### Finding the thickness of a film with (100) faces that gives SrCl2 (Pnnm) its target mean nearest-neighbour distance

The question for SrCl2 (Pnnm) is at which thickness of a film with (100) faces its mean nearest-neighbour distance reaches 2.822 Å, within 0.002 Å. We answer it with r2SCAN calculations in the unnamed code. Keep in mind that the calculations can only be done at 6.6, 9.9, 13.2 and 16.5 Å.

Our first run is at 9.9 Å. It comes out at 2.847 Å.

Too high so far. One run is not enough to know which way to go, so a second one at 13.2 Å follows, giving 2.857 Å.

The last step went the wrong way, so the next run is on the other side, at 6.6 Å. It gives 2.823 Å.

That is inside the tolerance, so the search stops here after three runs.